The search concerns 10 crystals of space group P6/mmm, and the goal is a Debye temperature of 348 K, within 20 K. With PBE in CP2K, the candidates are calculated one at a time.

As a starting point, the volume per atom of each candidate is taken from earlier calculations and shown in the table.

| candidate | volume per atom (Å³) |
|---|---|
| YB2 | 12.1 |
| WO3 | 15.1 |
| HfB2 | 9.9 |
| WS3 | 27.9 |
| TaB2 | 9.1 |
| Sc | 24.5 |
| Li2Ag | 16.4 |
| Li3N | 11.2 |
| WSe3 | 32.9 |
| Hf | 22.3 |

Within crystals of space group P6/mmm, earlier results show the Debye temperature mostly falling as the volume per atom rises, so that a larger volume per atom points to a lower Debye temperature. This guides the selection.

A first calculation, for Li3N, yields a Debye temperature of 765 K. The result lies above the target. The next candidate therefore has a larger volume per atom, namely Sc at 24.5 Å³, and gives 342 K. With this result inside the tolerance, the search among the crystals stops here.